We determine the pressure at which GaSb (zinc blende) has a width of the top valence band of 3.40 eV. The tolerance is 0.04 eV. Calculations use r2SCAN as implemented in the unnamed code. Calculations are available only at -2, -1, 0, 0.9, 2.1, 4.5, 9, 15, 22.5 and 30 GPa.

We start at 0 GPa. This gives 3.21 eV. The first value is too low. To learn which way to move, we run at 15 GPa. This gives 4.16 eV. A linear estimate from the last two runs points to about 3.00 GPa. We run the closest available setting, 2.1 GPa. This yields 3.38 eV. With this result inside the tolerance, the search stops.

The runs described above are collected below in the order performed.

| pressure (GPa) | top valence band width (eV) |
|---|---|
| 0 | 3.21 |
| 15 | 4.16 |
| 2.1 | 3.38 |